**Finding the right band gap among crystals of four elements**

The goal was to find, among 8 crystals of four elements, a crystal with a band gap of 2.465 eV, give or take 0.100 eV. Candidates were calculated one by one with r2SCAN in GPAW 26.7.0. For each candidate, the mean atomic mass was known beforehand:

| candidate | structure | mean atomic mass (u) |
|---|---|---|
| ZnIn2Te3Se | Cm | 108.1 |
| TaAl5CuMo | P4/mmm | 59.4 |
| BaSrZr2O6 | Pmma | 50.3 |
| AlGa2In2Sb5 | Imm2 | 100.5 |
| Al6Ga2As7P | Cm | 53.5 |
| HfTi2Pb3O9 | P-3m1 | 69.3 |
| LuYSi2O7 | C2 | 39.3 |
| HfSiSn2O8 | R3m | 47.7 |

The choice of candidates drew on a pattern seen earlier in crystals of four elements: where the mean atomic mass was higher, the band gap was mostly smaller.

First came ZnIn2Te3Se, and its band gap turned out to be 1.006 eV.

Since the value was below the target, AlGa2In2Sb5 was tried next, with a lower mean atomic mass of 100.5 u. The result was 0.364 eV.

Contrary to the rule of thumb, AlGa2In2Sb5 took the value further from the target. The mean atomic mass alone did not decide the outcome, and the search continued. With the result too low, the next pick was HfTi2Pb3O9, whose mean atomic mass was lower at 69.3 u. It gave 2.441 eV.

The match was close enough to 2.465 eV, and the search among the crystals ended with this one.